For Si2GeN4 (Pm), the strain along [100] under uniaxial stress that gives a mean nearest-neighbour distance of 1.7492 Å within 0.0007 Å is determined with SevenNet-0+D3(BJ), using SevenNet 0.13.0. Only the settings -3, -1.5, 0, +1.5 and +3 % are available for runs.

The search is started at +3 %, where 1.7589 Å is obtained.
The value obtained so far is too high. Since stretching a crystal usually moves its atoms apart, +1.5 % was run next, and 1.7556 Å was obtained.
A linear estimate from the last two runs places the target at about -1.4 %. The run is made at -1.5 %, the nearest available setting, and gives 1.7489 Å.
With this, 1.7492 Å is reached within the tolerance, and no further setting is tried.